# Selecting a crystal by density among crystals of space group P-3m1

Among 13 crystals of space group P-3m1, a crystal with a density of 5.030 g/cm³, within 0.200 g/cm³, is sought. Each density comes from a PBE calculation in VASP 6.6.1, done one candidate after another. Below, the known mean atomic mass is given for each candidate.

| candidate | mean atomic mass (u) |
|---|---|
| CsAu3Se2 | 147.0 |
| MoSe2O9 | 33.2 |
| AlGaHg2O4 | 70.2 |
| YSc2N3 | 36.8 |
| TaVN2 | 65.0 |
| Rb2Al2Sb2O7 | 44.6 |
| Ba2MnSnO6 | 54.4 |
| K3ScV2O8 | 28.0 |
| Mg2PbN2 | 56.8 |
| TlAu3O2 | 137.9 |
| CaLa2Zr | 102.3 |
| Co3Ni2Pd | 66.8 |
| In2AuSb3 | 132.0 |

For crystals of space group P-3m1, earlier results indicate that the density is mostly higher where the mean atomic mass is higher, which informs the choice of candidate.

Ba2MnSnO6 is the first candidate. Its density is 5.692 g/cm³. YSc2N3 follows, as its mean atomic mass of 36.8 u is lower and the last result was too high. The result is 4.857 g/cm³. With the target of 5.030 g/cm³ met within the tolerance, this crystal is the one that was looked for.